At which strain along a shortest lattice vector under uniaxial stress does the band gap of InS (single layer) come to 2.028 eV, within 0.010 eV? We settle this by calculations with AM05 in Quantum ESPRESSO 7.5. Calculations are available only at the following settings: -2.4, -1.2, 0, +1.2 and +2.4 %.

The search opens with a run at 0 %, which gives 1.905 eV. That falls short of the target. To learn which direction helps, we make a second run at +1.2 %, which gives 1.824 eV. That moved away from the target. The next run is therefore on the other side, at -1.2 %, and gives 1.969 eV. A straight line through the last two runs reaches the target at about -2.2 %. The nearest available setting is -2.4 %, which gives 2.026 eV. With that, the target is met within the tolerance, and the search ends.